### Finding the strain along [100] under uniaxial stress that gives Zn5CdO6 (Cm) a target transverse strain

The aim is to find the strain along [100] under uniaxial stress at which Zn5CdO6 (Cm) has a transverse strain of -0.76 % (tolerance 0.07 %). Calculations were run with PBE in VASP. The available settings are limited to -2, -1, +1 and +2 %.

Run 1 is at +1 % and gives -0.36 %.
The current value is too high, and a crystal that is stretched in one direction usually shrinks across it. The search therefore continued with +2 %, which produced -0.72 %.
This meets the target within the tolerance, and the search finished after two runs.